A crystal with a chosen heat capacity at 300 K among crystals that contain iridium

The task in this entry is to find, among 16 crystals that contain iridium, one whose heat capacity at 300 K is 22.82 J/(K·mol of atoms) within 0.07 J/(K·mol of atoms). Each candidate is calculated separately with PET-OMAD-S in UPET.

Known beforehand is the mean atomic mass of each candidate. It is listed here.

```
candidate	structure	mean atomic mass (u)
ZrZnIr2	Heusler	135.26
LiIr	WC type	99.58
Pd3Ir	Cu3Au type	127.87
Ga2IrRu	Heusler	108.18
NiIrRu2	P-6m2	113.26
NbVIr6	Fm-3m	162.15
Rh3Ir	Cu3Au type	125.24
Al3PtRhIr	P4mm	95.19
CaIrSi3	I4mm	63.31
Y3Ag2Ir	P-3m1	112.45
LiGa2Ir	Heusler	84.65
IrAsSe	P2_13	115.37
TaNbIr6	Fm-3m	178.40
IrRu	P4/mmm	146.64
CuIr	P4/mmm	127.88
Pt3Ir	Cu3Au type	194.37
```

Earlier results for crystals that contain iridium show that those with a higher mean atomic mass mostly have a higher heat capacity at 300 K, and I use this to guide the choice. Beginning with Ga2IrRu, I get 24.07 J/(K·mol of atoms). Too high. I therefore pick CaIrSi3, whose mean atomic mass is lower at 63.31 u, and obtain 22.86 J/(K·mol of atoms). That meets the target: CaIrSi3 gives 22.86 J/(K·mol of atoms), after two runs in all.